The runs below search 17 crystals of space group P-6m2 for one with a transverse speed of sound of 3.86 km/s, within 0.10 km/s. Candidates are taken in turn, and each is calculated with SevenNet-0 in SevenNet.

The table below shows the mean nearest-neighbour distance of every candidate, as known from earlier calculations.

```
candidate  mean nearest-neighbour distance (Å)
TiW2CN2                                   2.18
Ta3Nb2N5                                  2.23
Cu5Pt3                                    2.44
TiTaCN                                    2.20
CoCu7                                     2.37
Ta2W3C5                                   2.22
Zn2PBr                                    2.54
Cs2TiPCl                                  3.04
Sc2AlInO6                                 2.02
ZrHfN2                                    2.28
Hf2V                                      2.83
AlAu2PbO4                                 2.08
Co2CuAg                                   2.57
ZrHf3N4                                   2.27
Y2ScAlO6                                  2.03
LiNi6P4                                   2.29
Zr3MoN4                                   2.26
```

The choice of candidates followed a trend seen in earlier results for crystals of space group P-6m2, where a larger mean nearest-neighbour distance mostly comes with a lower transverse speed of sound.

For TiW2CN2, the first crystal tried, the result is 2.56 km/s.

Being below the target, this calls for a smaller mean nearest-neighbour distance. The next candidate is therefore Sc2AlInO6, whose mean nearest-neighbour distance of 2.02 Å leads to 3.83 km/s.

This crystal is the one that was looked for, and the search stopped here.